# Finding a target minimum direct gap among crystals that contain sulfur

The aim is to find, among 11 crystals that contain sulfur, one with a minimum direct gap of 1.430 eV, to within 0.100 eV. Candidates are calculated one after another with r2SCANh, using VASP 6.6.1. These values rest on structures relaxed earlier with PBEsol.

The table below gives the known mean atomic mass of each candidate.

| candidate | structure | mean atomic mass (u) |
|---|---|---|
| Ca2MgS3 | Immm | 33 |
| KLiS | P6_3/mmc | 26 |
| GaCuSeS | Cc | 61 |
| ZnS | P6_3mc | 49 |
| ZnS | zinc blende | 49 |
| Sr2SeSO6 | Pm | 38 |
| Cd5TeSe2S2 | I-4m2 | 91 |
| Na2S3 | Cmc2_1 | 28 |
| CdS | rock salt | 72 |
| ZnHgS2 | P3m1 | 83 |
| Ge2SeSO6 | Pm | 35 |

The choice is guided by a trend seen earlier for crystals that contain sulfur. Those with a higher mean atomic mass mostly show a smaller minimum direct gap.

First calculated: Na2S3, giving 2.302 eV. Too high, so a higher mean atomic mass is wanted next. ZnS (P6_3mc), with 49 u, gives 3.527 eV. Contrary to the rule of thumb, ZnS (P6_3mc) lands further from the target. The mean atomic mass is clearly not all that counts. We continue. Since the value lies above the target, we take Cd5TeSe2S2, whose mean atomic mass is higher at 91 u. Its result is 1.486 eV. This crystal is the one that was looked for, so the search stops here.